## Searching crystals that contain palladium for a target maximum atomic spin moment

Among 8 crystals that contain palladium, we seek one with a maximum atomic spin moment of 0.884 μB within 0.090 μB. The calculations use PBE as implemented in SIESTA, one candidate at a time. Known values of the density of states near the Fermi level, from earlier calculations, are listed for each candidate in the table.

| candidate | structure | DOS within 0.2 eV of the Fermi level (states/eV per atom) |
|---|---|---|
| MnCoCu3Pd3 | P-4m2 | 0.988 |
| NiPd | P-3m1 | 1.983 |
| MnCoPd2 | Pmmm | 0.827 |
| Mn2PdPt | Pmmm | 0.361 |
| MnNi6Pd | P4/mmm | 1.316 |
| MnCoPd3Pt3 | P-4m2 | 1.179 |
| FePd | R-3m | 0.932 |
| Co2NiPd | Cmmm | 1.187 |

In earlier results for crystals that contain palladium, a higher density of states near the Fermi level usually accompanies a smaller maximum atomic spin moment. Candidates are chosen with this in mind.

We compute MnCoPd2 first and obtain 3.756 μB. This exceeds the target. The next candidate has a higher density of states near the Fermi level. We choose NiPd, with 1.983 states/eV per atom, which yields 0.832 μB. It matches 0.884 μB within the tolerance. The search ends after two runs.